The biaxial strain in the (001) plane at which LuInAu2 (Heusler) has a density of 13.690 g/cm³ (tolerance 0.020 g/cm³) is determined from a series of PBE calculations with GPAW 26.7.0. Calculations are available only at -3, -1.5, 0, +1.5 and +3 %.

An initial calculation at 0 % gives 13.630 g/cm³.

The result is too low. The next setting, −1.5 %, was taken on the side indicated by the fact that stretching a crystal usually lowers its density. It gave 13.701 g/cm³. The deviation from the target 13.690 g/cm³ is within the tolerance, so the search stops here.